At what pressure does the density of Cu5Br4F (I4/mmm) reach 6.32 g/cm³, within 0.04 g/cm³? Calculations with r2SCAN in VASP were used to find out. Calculations are available only at the following settings: 0, 3, 6 and 9 GPa.

The first run, at 9 GPa, gives 6.55 g/cm³. The value so far is too high. Since pressure raises the density, the next setting to try is 6 GPa, which gives 6.34 g/cm³. This is within the tolerance of the target, so the search stops here after two runs.